Using Quantum ESPRESSO with PBE, I determine which of 10 crystals that contain indium has a Fermi velocity of 7.376 ×10⁵ m/s, to within 0.200 ×10⁵ m/s, by calculating one candidate after another. From earlier calculations I already have the mean nearest-neighbour distance for every candidate:

```
candidate    structure  mean nearest-neighbour distance (Å)
In2TeN            R-3m                                2.649
InBAs2            P3m1                                2.255
Li2InNi          F-43m                                2.691
YIn3        Cu3Au type                                3.288
InS          rock salt                                2.843
InBi         NiAs type                                3.174
ScInAg2        Heusler                                2.946
In2CO             P3m1                                2.208
GaInBi2         P4/mmm                                3.293
InSi       zinc blende                                2.645
```

I guide the choice by a trend seen in earlier results for crystals that contain indium: those with a larger mean nearest-neighbour distance mostly have a higher Fermi velocity.

1. I start with InSi. Its Fermi velocity comes out as 6.614 ×10⁵ m/s.
2. With the result below the target, I go to a larger mean nearest-neighbour distance and calculate InS (2.843 Å). It gives 7.471 ×10⁵ m/s.

That matches the target of 7.376 ×10⁵ m/s within the tolerance, and I stop after two runs.